The search covers 10 crystals that contain tin for a density of 6.54 g/cm³, within 0.20 g/cm³. Each candidate is run separately with TPSS in VASP 6.6.1.

Already known for all candidates is the mean atomic mass:

| candidate | mean atomic mass (u) |
|---|---|
| SnPb3Se4 (Pm-3m) | 132.0 |
| SiSn (wurtzite) | 73.4 |
| Si6Ge7Sn (R3m) | 56.8 |
| Au3Sn (Fm-3m) | 177.4 |
| PdSn (Pnma) | 112.6 |
| SiSn (P6_3mc) | 73.4 |
| Cd2GeSn2O8 (C2/m) | 51.0 |
| SnSiO4 (Imm2) | 35.1 |
| Ba3Ti2SnO9 (Amm2) | 51.4 |
| SnTe (rock salt) | 123.2 |

For crystals that contain tin, earlier results suggest that the density is mostly higher where the mean atomic mass is higher, so the choice follows the mean atomic mass.

1. First up is SnSiO4, at 2.70 g/cm³.
2. The result is too low. Next comes SiSn (wurtzite), whose mean atomic mass is higher (73.4 u). It gives 4.39 g/cm³.
3. A straight line through the last two results puts the target at a mean atomic mass of about 122.1 u. Of those left, SnTe comes nearest (123.2 u) and gives 6.27 g/cm³.
4. From the last two results, a straight line points to a mean atomic mass near 130.4 u. SnPb3Se4 is nearest among those left, with 132.0 u, and gives 7.50 g/cm³.

Outcome: none. By the search rule and the results so far, the mean atomic mass should lie between 123.2 u and 132.0 u. No remaining candidate has a mean atomic mass in that interval. The nearest value came from SnTe (6.27 g/cm³).